The ionisation energy of Al2Ga2SbAs3 (R3m) should come to 4.907 eV, within 0.020 eV. Runs with PBEsol in VASP search for the thickness of a film with (11-20) faces that gives it. The only available settings are 4.1, 6.1, 8.2 and 10.2 Å.

A first run at 6.1 Å yields 5.062 eV. That is too high, and one run does not show which way to go, so a second run follows at 4.1 Å: 5.313 eV.

The last step moved away from the target, so the search turns to 8.2 Å, on the other side. It gives 5.011 eV. Moving further in the same direction, to 10.2 Å, gives 4.920 eV. The result is within tolerance, which ends the search after four runs.